Using GFN1-xTB in tblite 0.8.0, I searched for the biaxial strain in the (0001) plane at which the calculated volume per atom of NbW2MoS8 (P3m1) equals 16.700 Å³ to within 0.040 Å³. Calculations can be carried out only at the following settings: -3, -2, -1 and 0 %.

My first run used 0 % and gave a value of 17.005 Å³. Given that stretching a crystal usually gives it more volume, and that the value so far was too high, the appropriate next setting was -2 %. At this setting I found 16.434 Å³. A straight line through the last two runs reaches the target at about -1.1 %. The nearest available setting is -1 %, which gave 16.719 Å³. With this value inside the tolerance, I stopped the search after three runs in total.